Question: at which pressure does the band gap of BaTi2PbO6 (Amm2) reach 2.40 eV, within 0.01 eV? We answer it with calculations using PBEsol+U in SIESTA 5.4.2. Before these calculations, the structures had been relaxed with PBEsol. The available settings are 0, 3, 6 and 9 GPa. There are no runs at any other setting.

First run, at 0 GPa: 2.52 eV. Too high at an extreme setting means the search can only move one way. The next run uses 6 GPa and returns 2.31 eV. On a straight line through the last two results, the target sits at about 3.4 GPa. At 3 GPa, the nearest setting, we get 2.40 eV. That meets the target of 2.40 eV within the tolerance, which ends the search.